Here we search 11 films with (001) faces that contain carbon for a work function of 3.74 eV, to within 0.04 eV. Each candidate is calculated in turn with PBEsol, using GPAW.

For every candidate, earlier calculations provide the mean nearest-neighbour distance, listed below.

```
candidate	crystal structure	film	mean nearest-neighbour distance (Å)
Hf2TaC3(001)	I4/mmm	13.6 Å	2.21
Hf2NbC3(001)	–	14 Å, Nb at the surface	2.19
Ta2VC3(001)	Immm	9.2 Å	2.11
ZrTa2C3(001)	I4/mmm	20.3 Å	2.20
Zr2Ti3C5(001)	–	11 Å, Zr at the surface	2.14
Hf3V2C5(001)	–	12 Å, V at the surface	2.11
TaNb2C3(001)	I4/mmm	13.4 Å	2.16
VC(001)	rock salt	4.1 Å	2.00
TaC(001)	rock salt	8.9 Å	2.13
Mo2C(001)	Pbcn	7.8 Å	2.06
ZrVC2(001)	–	9 Å, V at the surface	2.06
```

Among films with (001) faces that contain carbon, a larger mean nearest-neighbour distance has mostly gone with a smaller work function in earlier results. That is used here to pick candidates.

The search opens with Hf3V2C5(001), and the result is 4.54 eV.

Too high, so the next pick has a larger mean nearest-neighbour distance. That is Hf2TaC3(001), at 2.21 Å, and it comes out at 3.43 eV.

Joining the last two results with a straight line suggests a mean nearest-neighbour distance near 2.18 Å. Among those left, Hf2NbC3(001) is nearest with 2.19 Å. It comes out at 3.81 eV.

The last two results, taken on a straight line, suggest a mean nearest-neighbour distance of roughly 2.19 Å. Nearest to that among the rest is ZrTa2C3(001) (2.20 Å), giving 3.74 eV.

This is the crystal we were looking for, found after four runs.